This search looks for an effective electron mass of 0.29 mₑ, within 0.01 mₑ, among 11 crystals that contain gallium. Each candidate is calculated in turn with mBJ in VASP. The geometries come from an earlier relaxation with PBE.

Earlier calculations give the minimum direct gap of each candidate, as listed below.

```
candidate      structure  minimum direct gap (eV)
Al6GaBAs8          P-42m                    1.792
Ga3InO6               R3                    3.982
Sr2TaGaO6           I4/m                    5.240
YGa2BN4               Pm                    3.087
AlGaIn2O6             R3                    3.827
GaIn3O6               R3                    3.188
AlGa6Sb2As5           Cm                    0.768
GaAuGeSe4            I-4                    1.223
AlGa4InN6           P3m1                    1.954
ScAlGa2N4             Pm                    3.631
GaP          zinc blende                    2.722
```

In earlier results for crystals that contain gallium, a larger minimum direct gap usually accompanies a larger effective electron mass. Candidates are chosen with this in mind. GaIn3O6 is calculated first. The result is 0.27 mₑ. The result is too low. We therefore pick a crystal with a larger minimum direct gap: ScAlGa2N4, at 3.631 eV. It gives 0.29 mₑ. The search is complete after two runs, as this crystal meets the target within the tolerance.